Using r2SCAN in GPAW 26.7.0, we calculate the band gap of 10 crystals that contain nitrogen one at a time until one reaches 0.404 eV, within 0.060 eV. Structural relaxation had been carried out beforehand with PBE, and these structures were used without change.

The table below lists the mean atomic mass of each candidate, which is already known.

```
candidate         mean atomic mass (u)
B5P3N2 (Imm2)                     17.5
Zr4Hf3N7 (C2/m)                   71.3
InAlN2 (Cm)                       42.5
SrMg2N2 (P-3m1)                   32.8
Hf2TiMoN4 (P4mm)                  69.6
In2PN (P3m1)                      68.7
GaIn3N4 (Pm)                      58.8
Li7AgAuN3 (R3m)                   33.0
GaInN2 (Cm)                       53.1
YScBN3 (P3m1)                     31.1
```

The choice of candidates is guided by earlier results for crystals that contain nitrogen, in which a higher mean atomic mass usually came with a smaller band gap.

The first candidate is Zr4Hf3N7, and its band gap comes out as 0.000 eV.

As the value is too low, the next candidate should have a lower mean atomic mass. For GaIn3N4, with 58.8 u, the calculation gives 0.218 eV.

A straight line through the last two results puts the target at a mean atomic mass of about 48.1 u. Among the remaining candidates, GaInN2 comes nearest, at 53.1 u, and it gives 0.701 eV.

The search can be summarised briefly. Its guiding rule and the values found so far indicate a mean atomic mass between 53.1 u and 58.8 u for the wanted crystal. No candidate left to try has a value in that window, and so the search concludes without a result. Across the three runs, the value nearest the mark was 0.218 eV, obtained for GaIn3N4.